# Finding the share of N replaced by C that gives AlN (rock salt) a chosen lattice parameter a

For AlN (rock salt), we look for the share of N replaced by C at which the lattice parameter a comes to 4.073 Å, within 0.001 Å. Each run is a calculation with PBEsol in the unnamed plane-wave code. Calculations are available only at the following settings: 0, 3.7, 6.25 and 12.5 %.

Our starting point is 3.7 %, which gives 4.054 Å. Too low, then. One result alone does not show the direction, so the next run is at 12.5 %. The result is 4.073 Å. With this, the target of 4.073 Å is met within the tolerance, and the search is complete.